Here's the question. At what pressure does the lattice parameter c of ScAl2BiO6 (I-42m) reach 7.43 Å, within 0.01 Å? We answer it with MACE-MPA-0 calculations in MACE. We can't pick any setting we like. We can run at 0, 2, 4 and 8 GPa, and only there.

Start with 0 GPa. It comes out at 7.48 Å. So far the value is too high. We know that pressure usually shortens the lattice parameters. So the next setting is 4 GPa. It gives 7.46 Å.

The straight line through the last two results reaches the target near 10.0 GPa. So next is 8 GPa, the closest we have. That gives 7.43 Å. That is close enough to 7.43 Å. The search is done after three runs.